We look for the biaxial strain in the (001) plane that gives AlGa2As3 (Imm2) an in-plane stress of 1.06 GPa, to within 0.20 GPa. Each run is an LDA calculation in CP2K. We may pick from -2, -1, +1 and +2 %. No other setting can be run.

We start at +2 %. The result is 2.23 GPa. Here the result is too high. It is known that more stretching needs more tensile stress. Following this, we try −1 %. It yields −1.24 GPa.

The linear estimate from the last two runs is +1.0 %. Nearest to that is +1 %, which gives 1.16 GPa. Close enough. The target of 1.06 GPa is reached, and the search ends after three runs.